## Results of the mean nearest-neighbour distance search over crystals of space group P2/m

Which of the 12 crystals of space group P2/m has a mean nearest-neighbour distance of 3.00 Å, give or take 0.04 Å? I checked one candidate at a time with PET-OMAD-S calculations in UPET.

The table gives the mean atomic mass, known beforehand, for each candidate.

| candidate | mean atomic mass (u) |
|---|---|
| Y6ScBN8 | 43.83 |
| Zn3Pt4Ge3 | 119.43 |
| Sn4Te2SeS | 105.13 |
| Mg2ZnCu3S6 | 41.42 |
| TiTa2VC4 | 63.59 |
| Pb8Se5S3 | 134.29 |
| TiZnTe4 | 103.94 |
| Ca4SnPbO8 | 43.87 |
| Cu7AgO4 | 51.39 |
| TiTa2NbN4 | 69.84 |
| TaNbSb4 | 126.82 |
| Al2GaInN4 | 36.82 |

The guide here was a trend from earlier results for crystals of space group P2/m, in which a higher mean atomic mass mostly comes with a larger mean nearest-neighbour distance.

1. I started with TiTa2VC4, which gave 2.15 Å.
2. Too low, so I picked TaNbSb4, whose mean atomic mass of 126.82 u is higher. Its result was 2.84 Å.
3. That is too low, so the next candidate needed a higher mean atomic mass: Pb8Se5S3, with 134.29 u. It gave 3.00 Å.

That matches the target of 3.00 Å, so the search among the crystals ended here after three runs.